Selecting a crystal by its shear modulus from among crystals that contain arsenic

The task is to find, among 12 crystals that contain arsenic, a crystal with a shear modulus of 25.13 GPa, within 2.00 GPa. Candidates are calculated one after another with GFN1-xTB in tblite. The following table gives the mean nearest-neighbour distance of the candidates, as obtained in earlier calculations.

| candidate | structure | mean nearest-neighbour distance (Å) |
|---|---|---|
| GaAlAs2 | Pmc2_1 | 2.44 |
| In6SbAs3P2 | Cm | 2.61 |
| Ga5InAs3P3 | Cm | 2.45 |
| Ga3In2As5 | Imm2 | 2.47 |
| AlGa5As6 | Cm | 2.47 |
| Al5As3P2 | Cm | 2.39 |
| Ga5InAs3P3 | Pm | 2.44 |
| B6AsN5 | P-62m | 1.51 |
| Al8As4P3N | R3m | 2.27 |
| Al4GaInAs4P2 | Pmm2 | 2.39 |
| B4AsP3 | Cm | 1.99 |
| Ga2In3AsP4 | R3m | 2.50 |

For crystals that contain arsenic, earlier results indicate that a larger mean nearest-neighbour distance mostly goes with a lower shear modulus, and the choice of candidates is guided by this. The search opens with Al5As3P2. Its shear modulus is 32.34 GPa. This is too high, so a crystal with a larger mean nearest-neighbour distance is chosen next: Ga5InAs3P3 (Cm), with a mean nearest-neighbour distance of 2.45 Å. It gives 33.08 GPa. This departs from the rule of thumb: Ga5InAs3P3 (Cm) lies further from the target. The mean nearest-neighbour distance is thus not the only factor, and the search proceeds. Since the value lies above the target, Ga3In2As5 follows, with its larger mean nearest-neighbour distance of 2.47 Å. It yields 24.07 GPa. This agrees with the target of 25.13 GPa within the tolerance, which identifies the crystal sought after three runs.